The question is which of 8 crystals of four elements has an effective hole mass of 0.90 mₑ, within 0.07 mₑ. The effective hole mass is calculated for one candidate at a time with PBEsol in Quantum ESPRESSO. Listed below is the minimum direct gap of every candidate, as obtained in earlier calculations.

| candidate | minimum direct gap (eV) |
|---|---|
| AlGa2AsP2 (I-4m2) | 1.353 |
| TiSiN2O (Cc) | 2.515 |
| NaLaCd4P4 (P2/m) | 0.850 |
| Li3NbTe3S (R3m) | 1.990 |
| Zr4NiPt3Ge4 (R3m) | 1.273 |
| MgZn2Be2O5 (Cm) | 2.319 |
| MgSiAsP (I2_12_12_1) | 1.083 |
| GaIn2BiO6 (R3) | 2.386 |

Among crystals of four elements, a larger minimum direct gap has mostly gone with a larger effective hole mass in earlier results. The choice of candidates follows this trend.

The search opens with MgZn2Be2O5, which gives 1.74 mₑ. Too high. Next comes Zr4NiPt3Ge4, whose minimum direct gap is smaller, at 1.273 eV, and its result is 0.51 mₑ. With the result too low, AlGa2AsP2 is chosen for its larger minimum direct gap of 1.353 eV. It yields 0.21 mₑ. With AlGa2AsP2, the result moves away from the target, so the minimum direct gap cannot be all that matters. The search proceeds. With the result too low, Li3NbTe3S is chosen for its larger minimum direct gap of 1.990 eV. It yields 0.91 mₑ. Its value matches the target of 0.90 mₑ within the tolerance, so the search ends here.